Screening crystals that contain gallium for a chosen value of band gap

I want to find which of 10 crystals that contain gallium has a band gap of 0.6 eV, within 0.1 eV. I calculate the band gap one candidate at a time with LDA in CP2K. The crystal structures were relaxed beforehand with r2SCAN, not with the method used here. For each candidate the table gives the known mean atomic mass.

| candidate | structure | mean atomic mass (u) |
|---|---|---|
| AlGaCu2O4 | Imm2 | 36.0 |
| GaAsTeS2 | Imm2 | 67.3 |
| ScGaO3 | Pnma | 32.5 |
| GaAgO2 | R-3m | 52.4 |
| Zn3GaInO6 | R3m | 43.3 |
| AlGa4As4N | R3m | 62.0 |
| AgGaS2 | P3m1 | 60.4 |
| GaAlN2 | R3m | 31.2 |
| Ga6Sb5P | Pmm2 | 88.2 |
| ScGa2InN4 | Cmmm | 44.4 |

Earlier results for crystals that contain gallium show that those with a higher mean atomic mass mostly have a smaller band gap. I use this to guide the choice.

The first run, on Ga6Sb5P, gives 0.0 eV. To bring the value up I go to a lower mean atomic mass: GaAsTeS2 at 67.3 u gives 0.0 eV. That is too low, so I take a crystal with a lower mean atomic mass: AgGaS2, with 60.4 u. It gives 0.6 eV. That matches the target of 0.6 eV, so the search ends here after three runs.